Which of the crystals that contain zirconium has the wanted maximum zone-centre phonon frequency without LO shift

Problem: which of 12 crystals that contain zirconium has a maximum zone-centre phonon frequency without LO shift of 144 cm⁻¹, within 30 cm⁻¹? I calculate the maximum zone-centre phonon frequency without LO shift with SevenNet-0 in SevenNet, one candidate at a time. Earlier calculations give the mean nearest-neighbour distance of each candidate, as listed below.

| candidate | structure | mean nearest-neighbour distance (Å) |
|---|---|---|
| ZrHf3Se8 | Amm2 | 2.73 |
| ZrRh3 | Cu3Au type | 2.81 |
| Zr2GeO6 | C222 | 1.86 |
| ZrHf3N4 | Cmmm | 2.26 |
| Sr2ZrPbO6 | I4/m | 2.22 |
| Sr2ZrIrO6 | P4/mmm | 2.19 |
| SrZrSnPbO6 | F-43m | 2.24 |
| Zr3Hf2O10 | C2/m | 2.20 |
| ZrTi2Pb3O9 | P4/mmm | 2.16 |
| ZrNi2Sb | P6_3/mmc | 2.61 |
| Ca2ZrHfO6 | P4/mmm | 2.23 |
| SrCaZrRuO6 | Pmmm | 2.18 |

In earlier results for crystals that contain zirconium, the maximum zone-centre phonon frequency without LO shift is mostly lower when the mean nearest-neighbour distance is larger. This tells me which candidate to try.

1. The first candidate is Ca2ZrHfO6. Its maximum zone-centre phonon frequency without LO shift is 816 cm⁻¹.
2. Too high. I move to a larger mean nearest-neighbour distance and choose ZrRh3 (2.81 Å), which gives 143 cm⁻¹.

The result is within the tolerance, so this is the crystal I wanted.